For TiSi2O6 (C222) we ask which biaxial strain in the (001) plane gives a strain normal to the plane of 1.206 % within 0.200 %. The answer comes from a series of PBE calculations carried out in VASP. We can only run the calculation at the following settings: -2, -1, +1 and +2 %.

We begin with +1 %, which gives −1.245 %.
The value so far is too low. Since a crystal that is stretched in a plane usually gets thinner across it, the next run uses −1 %, which gives 1.234 %.
This is close enough to 1.206 %, so the search is complete after two runs.